This part of the data set records a search for the strain along [1-100] under uniaxial stress that brings the density of SiGe (wurtzite) to 3.931 g/cm³, to within 0.004 g/cm³, using calculations with PET-MAD-S 1.6 in UPET. The settings available for runs are -2, -1, 0, +1 and +2 %, and each run uses exactly one of them.

The first run, at 0 %, gives 3.907 g/cm³. The result up to here was too low. Given that stretching a crystal usually lowers its density, the appropriate next setting was −1 %, and it gave 3.930 g/cm³. That result lies close enough to the target of 3.931 g/cm³, and no further runs were needed.